At which strain along [001] under uniaxial stress does the volume per atom of Hf8N5 (P-4m2) reach 14.233 Å³, within 0.010 Å³? We answer this with r2SCAN calculations in VASP 6.6.1. Runs are only possible at the following settings: 0, +1.2, +2.4 and +3.6 %.

The search begins at 0 %, with a result of 14.141 Å³. It is well established that stretching a crystal usually gives it more volume. With the current value too low, the sensible next choice is +1.2 %, and it yields 14.232 Å³. The result falls within the tolerance, which completes the search in two runs.